The target is a density of 8.47 g/cm³ for V2Co3Cu3 (C2/m), with a tolerance of 0.01 g/cm³. The setting to be varied is the strain along [001] under uniaxial stress. All runs use PBE in SIESTA. Calculations are available only at the following settings: -4.5, -3, -1.5 and 0 %.

The first run, at 0 %, gives 8.43 g/cm³. The current value is too low. We recall that stretching a crystal usually lowers its density. This points to −3 % as the next setting, and the calculation gives 8.49 g/cm³.

A straight line through the two latest results suggests about −2.0 %. Since −1.5 % is the nearest setting, we run there. It gives 8.46 g/cm³. This lies within the tolerance of the target, so the search ends.